Finding a crystal of the required band gap among crystals that contain nitrogen

This search goes through 10 crystals that contain nitrogen one at a time, calculating the band gap with SCAN in GPAW 26.7.0, until one reaches 2.764 eV within 0.100 eV. Before these calculations, all structures were relaxed with r2SCAN. The mean atomic mass of every candidate is already known and is listed below.

| candidate | mean atomic mass (u) |
|---|---|
| Si3Ge2CN8 (Pm) | 25.3 |
| YScAl2N4 (P4mm) | 30.5 |
| YSc2AlInN5 (C2/m) | 39.1 |
| Mg2CrMoN4 (P-6m2) | 31.6 |
| Hf3Nb5C5N3 (Amm2) | 68.9 |
| AlGaB4N6 (Pm) | 18.7 |
| InBSbN (P3m1) | 65.3 |
| InN (rock salt) | 64.4 |
| NaSnN (P6_3mc) | 51.9 |
| TaN (rock salt) | 97.5 |

Earlier results for crystals that contain nitrogen show that those with a higher mean atomic mass mostly have a smaller band gap, which guides the choice here.

First up is InN, which gives 0.289 eV.

The value falls short, so we pick AlGaB4N6, with a lower mean atomic mass of 18.7 u. Result: 3.378 eV.

Linear estimate from the last two results: a mean atomic mass of about 27.8 u. The closest remaining candidate is Si3Ge2CN8, at 25.3 u, which gives 1.937 eV.

No match found over three runs. The search rule, taken with the results to date, points to a mean atomic mass between 18.7 u and 25.3 u for the crystal we are after. None of the candidates not yet tried lies in that interval. The closest was AlGaB4N6, at 3.378 eV.